This memo describes a search among 14 crystals of space group I4/mmm for one with a Young's modulus of 298 GPa, within 10 GPa. Candidates are calculated one by one with PBE in SIESTA 5.4.2. For each candidate, the volume per atom is already known from previous calculations and is listed below.

```
candidate     volume per atom (Å³)
C                             6.13
Au                           18.24
Sc2InN3                      12.17
Li2PdH4                       9.58
Sn                           28.69
Sr2Ca2AsPBr2                 29.40
ZrH2                          9.21
Cs3Rb2I3Br2                  50.32
SrLi2Ga2                     22.41
Lu2InN3                      13.59
TiH2                          7.18
Li3AuI4                      28.36
Sr4As2O                      28.09
BaO2                         17.25
```

Earlier results for crystals of space group I4/mmm show that those with a larger volume per atom mostly have a lower Young's modulus. This guides the choice of the next candidate.

A first calculation, for Cs3Rb2I3Br2, gives 18 GPa. With the result too low, a candidate with a smaller volume per atom is selected, namely Sr2Ca2AsPBr2 at 29.40 Å³. It yields 59 GPa. Since the result falls short of the target, the next candidate should have a smaller volume per atom. This is BaO2 (17.25 Å³), which gives 85 GPa. To raise the result, the next crystal has a smaller volume per atom: C, at 6.13 Å³. Its calculation gives 907 GPa. From a straight line through the previous two results, the target should lie at a volume per atom of about 14.37 Å³. The nearest remaining crystal, Lu2InN3 at 13.59 Å³, gives 286 GPa. Using a linear estimate from the last two results, the target corresponds to a volume per atom of about 13.45 Å³. Sc2InN3 is closest with 12.17 Å³, and its calculation yields 302 GPa. This crystal meets the target of 298 GPa within the tolerance and is the one sought.